The biaxial strain in the (0001) plane at which the in-plane stress of MgBr2 (CdI2 type) equals −0.8 GPa, to within 0.1 GPa, is found by calculations in GPAW with PBE+D3(BJ). Only the following settings are available for calculation: -1, -0.5, +0.5 and +1 %.

First run: −0.5 %, result −0.4 GPa.

The current result is too high. It is known that more stretching needs more tensile stress. The search therefore moves to −1 %, which yields −0.8 GPa.

The tolerance is met, so no further run is needed.